Here the share of Ag replaced by Li is varied until the volume per atom of AgCl (rock salt) comes to 20.2 Å³, allowing 0.2 Å³ either way. Each run is a PBEsol calculation in Quantum ESPRESSO 7.5. The set of settings is fixed at 0, 25, 50, 75 and 100 %, and runs outside that set are not possible.

The first run, at 50 %, gives 19.1 Å³.

Too low so far. To see which way the value moves, a second run at 100 % is needed, and it gives 16.2 Å³.

A linear estimate based on the last two runs suggests 31 %. The closest setting is 25 %, and the calculation there gives 19.7 Å³.

The change was in the right direction, only too small. Continuing to 0 % gives 20.2 Å³.

That falls within the tolerance around the target, which ends the search.